This section describes a search for the pressure that brings the density of Ga2InP3 (Imm2) to 4.629 g/cm³, within a tolerance of 0.020 g/cm³. All runs used PET-OMAD-S in UPET 0.3.1. Runs could be performed only at 0, 2, 4 and 8 GPa.

At 2 GPa, the first calculation yields 4.532 g/cm³. Our value is too low. We know that pressure raises the density, so the next setting to try is 8 GPa, and it yields 4.828 g/cm³. Fitting a straight line to the last two points gives an estimate of about 4.0 GPa. The next run is at the nearest available setting, 4 GPa, and gives 4.638 g/cm³. With this, the target of 4.629 g/cm³ is met within the tolerance, and the search is finished after three runs.